We want the density of CdGeAs2 (I-42d) to equal 5.56 g/cm³, within 0.01 g/cm³. The setting we vary is the biaxial strain in the (001) plane. Each run is an SCAN calculation in VASP. Only the following settings can be chosen for a run: -0.75, 0, +0.75 and +1.5 %.

At +1.5 %, the first calculation yields 5.46 g/cm³. The current value is too low. Here the physics helps, since stretching a crystal usually lowers its density. The next setting is therefore +0.75 %. It gives 5.49 g/cm³.

From the last two runs, a linear estimate gives about −1.00 %. The nearest available setting is −0.75 %. It yields 5.56 g/cm³. The result is close enough to the target of 5.56 g/cm³. We can stop the search now.

The table below lists every run described above, in the order in which it was made.

```
strain (%)  density (g/cm³)
1.5                    5.46
0.75                   5.49
−0.75                  5.56
```